The mean nearest-neighbour distance of YNiSb (half-Heusler) should reach 2.77 Å, within 0.01 Å. The biaxial strain in the (001) plane needed for this is found by PBEsol calculations in Quantum ESPRESSO 7.5. Results can be obtained for 0, +1.2, +2.4 and +3.6 %, but not for intermediate or other settings.

The run at +2.4 % comes first and gives 2.75 Å. The result so far is too low. The search continues on the side indicated by the fact that stretching a crystal usually moves its atoms apart, with +3.6 % giving 2.77 Å. This is within tolerance of the target, 2.77 Å, and the search ends after two runs.